Adjusting pressure to reach a target lattice parameter a in Cu4SiCO6 (C2)

Target for this search: a lattice parameter a of 5.94 Å for Cu4SiCO6 (C2), within 0.01 Å, set by choosing the pressure. The runs are done with PBE in GPAW 26.7.0. The available settings are 0, 2, 4 and 8 GPa, and runs at settings in between are not possible.

Starting at 4 GPa, the calculation gives 5.78 Å. Our value at this stage is too low, and pressure usually shortens the lattice parameters. The next setting is therefore 2 GPa, with a result of 5.85 Å.

The linear estimate through the last two points is about -0.6 GPa. At 0 GPa, the nearest setting available, the result is 5.94 Å. That is close enough to 5.94 Å, and the search stops after three runs.